For NbCl4 (C2/m) I wanted the share of Cl replaced by Br at which the volume per atom reaches 27.9 Å³, within 0.2 Å³. I searched for it with r2SCAN+D3(BJ)-ATM calculations in the unnamed code. The available settings are 0, 37.5, 62.5, 87.5 and 100 %. No runs are possible between or beyond these values.

The search began at 87.5 %, with a result of 28.9 Å³. The value is too high, and one run alone does not show the direction. A second run at 37.5 % gave 26.6 Å³. A linear estimate from the last two runs points to about 66 %. I used 62.5 %, the closest available setting, and it gave 27.8 Å³. Since this lies within the tolerance, no further runs were needed. The search took three runs in total.